## Screening crystals that contain copper for a given maximum zone-centre phonon frequency without LO shift

Using UPET with PET-OMat-S, we calculate the maximum zone-centre phonon frequency without LO shift of 13 crystals that contain copper one at a time until one comes within 6 cm⁻¹ of 261 cm⁻¹. The mean atomic mass is already known for each candidate and is listed below.

```
candidate   structure  mean atomic mass (u)
Al4CuAg          Cmmm                 46.56
CuAuBiSb         P3m1                147.81
ScCuSe2         I-42d                 66.61
Cu8Se3S5         P3m1                 56.60
AlCu2Ru          R-3m                 63.79
CoCuAgSn          R3m                 87.26
Co2Cu            P2/m                 60.47
Cu5AuSn6         C2/m                102.25
AlCuPt2        I4/mmm                120.17
TaCoCuIr         Pmmm                123.91
Al4Ni4CuIr         Cm                 59.85
Al4NiCu3       P4/mmm                 44.66
In2CuAu         P-3m1                122.54
```

The choice is guided by earlier results for crystals that contain copper: those whose mean atomic mass is higher mostly have a maximum zone-centre phonon frequency without LO shift that is lower. We begin with Al4CuAg, whose maximum zone-centre phonon frequency without LO shift comes out as 333 cm⁻¹. That is too high, so we turn to a crystal with a higher mean atomic mass: CoCuAgSn, whose mean atomic mass is 87.26 u. It gives 195 cm⁻¹. From a linear estimate based on the last two results, the target lies at a mean atomic mass of about 67.79 u. Among those left, ScCuSe2 is nearest (66.61 u) and gives 272 cm⁻¹. No untried candidate has a mean atomic mass between 66.61 u and 87.26 u, which is where the results so far and the search rule place the wanted crystal. The search therefore ends here without a hit, with ScCuSe2 closest at 272 cm⁻¹.